Searching elemental crystals for a given shear modulus

Using PBE+D3(BJ) in VASP 6.6.1, I calculate the shear modulus of 11 elemental crystals one by one until one comes to 62.8 GPa, within 2.0 GPa. For each candidate, the volume per atom is known from earlier work, and I collect the values in the following table.

| candidate | structure | volume per atom (Å³) |
|---|---|---|
| Al | fcc | 15.777 |
| Te | P3_121 | 32.029 |
| S | Pm-3m | 16.468 |
| Sb | bcc | 25.830 |
| Cu | fcc | 11.358 |
| Ge | diamond | 23.416 |
| In | I4/mmm | 26.078 |
| Se | P3_121 | 24.442 |
| S | P3_121 | 23.836 |
| As | C2/m | 19.482 |
| K | fcc | 68.955 |

To pick candidates, I rely on what earlier results show for elemental crystals: those with a larger volume per atom mostly have a lower shear modulus.

I begin the search with K and obtain 1.4 GPa. Since the value is too low, I move to As, whose volume per atom is smaller at 19.482 Å³. The result is 42.2 GPa. Too low. The next candidate should have a smaller volume per atom, so I pick Cu (11.358 Å³), which gives 61.9 GPa. This is the crystal I was after, which ends the search.